Which of the crystals of the CsCl type has the wanted lattice parameter a

Among 11 crystals of the CsCl type, we look for one whose lattice parameter a is 3.23 Å, to within 0.04 Å. Each candidate is calculated separately with revPBE, using SIESTA 5.4.2.

For every candidate the mean atomic mass is known in advance, as listed below.

```json
[
  {"candidate": "CsCl", "mean atomic mass (u)": 84.2},
  {"candidate": "NaBr", "mean atomic mass (u)": 51.4},
  {"candidate": "LaHg", "mean atomic mass (u)": 169.8},
  {"candidate": "TiPt", "mean atomic mass (u)": 121.5},
  {"candidate": "TiNi", "mean atomic mass (u)": 53.3},
  {"candidate": "ZrOs", "mean atomic mass (u)": 140.7},
  {"candidate": "LaBi", "mean atomic mass (u)": 173.9},
  {"candidate": "LiAg", "mean atomic mass (u)": 57.4},
  {"candidate": "TaNb", "mean atomic mass (u)": 136.9},
  {"candidate": "ZnAu", "mean atomic mass (u)": 131.2},
  {"candidate": "AlNi", "mean atomic mass (u)": 42.8}
]
```

In earlier results for crystals of the CsCl type, crystals whose mean atomic mass is higher mostly have a lattice parameter a that is larger. This gives us a reasonable order in which to try the candidates.

We begin with AlNi, which gives 2.91 Å. We are below the target, and a crystal with a higher mean atomic mass comes next: CsCl, at 84.2 u. Its result is 4.23 Å. From a linear estimate based on the last two runs, the target should lie at a mean atomic mass near 52.8 u. The closest candidate left is TiNi, with 53.3 u. Its result is 3.03 Å. The last two results give a linear estimate. The target should lie at a mean atomic mass of about 58.5 u. Among those left, LiAg is closest at 57.4 u. It yields 3.22 Å. The result lies within the tolerance, which makes this the crystal sought. No further candidates need to be checked.